At which biaxial strain in the (001) plane does ZnTe (zinc blende) reach a strain normal to the plane of -0.935 %, within 0.100 %? We answer that by running PET-OMat-S calculations in UPET. The runs are limited to -1, -0.5, +0.5 and +1 %, with nothing in between.

At +1 %, the result is -1.192 %. The value so far is too low, and we know that a crystal that is stretched in a plane usually gets thinner across it. That points us to -0.5 %, which gives 0.584 %. The results at -0.5 % and +1 % straddle the target, so we go to +0.5 %, between the two, and get -0.610 %. At this point there's nothing left to try: +0.5 % and +1 % are neighbours, -0.935 % lies between their results, and both are outside the tolerance. The nearer one is +1 %, giving -1.192 %. A linear estimate places the target at about +0.78 %.

Putting all of those runs in one place, in order, gives the following table.

| strain (%) | normal strain (%) |
|---|---|
| 1 | -1.192 |
| -0.5 | 0.584 |
| 0.5 | -0.610 |